This example shows how to search 15 films with (100) faces for an ionisation energy of 7.3 eV, to within 0.1 eV, by calculating the ionisation energy of one candidate at a time with LDA in VASP 6.6.1.

The table below lists the band gap of each candidate, taken from earlier calculations.

```
candidate       crystal structure                     film  band gap (eV)
BaCu2PbO3(100)                  –  13 Å, Pb at the surface            1.0
HfGeO4(100)                  Cmmm                    6.5 Å            1.8
GaIn2P3(100)                 Imm2                    8.0 Å            1.2
Li2HfO3(100)                 C2/m                   14.0 Å            4.1
HfTiO4(100)               P-42_1m                    7.0 Å            2.6
Sc3Ga2N5(100)                C2/m                    3.5 Å            0.3
MgGeN2(100)                Pna2_1                   13.7 Å            1.5
GaAlP2(100)                 P-4m2                    5.8 Å            0.3
Mg2ZnO3(100)               P2_1/m                    5.1 Å            1.0
Ga2S3(100)                   Imm2                    9.1 Å            1.9
GeTe(100)                       –  12 Å, Ge at the surface            0.4
TaAlO4(100)                 I-4m2                    3.8 Å            4.2
Si2GeC(100)                Pmn2_1                   10.1 Å            0.3
Zn4CdSe5(100)               I-4m2                    8.0 Å            1.6
ScInN2(100)                  C2/m                   13.6 Å            1.6
```

We can use earlier results for films with (100) faces here: those with a larger band gap mostly have a higher ionisation energy, so this guides the choice.

The search starts with MgGeN2(100), for which we obtain 5.1 eV.

That falls short of the target, so we choose a candidate with a larger band gap, namely Li2HfO3(100) at 4.1 eV. The calculation gives 6.3 eV.

We are below the target, so we go to TaAlO4(100), whose band gap is larger at 4.2 eV. This gives 8.0 eV.

Here the search finishes, and it has not turned up the crystal we wanted. Based on our results and on the rule used to choose candidates, a band gap between 4.1 eV and 4.2 eV would be expected, but none of the candidates still untried has one. Of everything we computed, TaAlO4(100)'s value of 8.0 eV was the closest.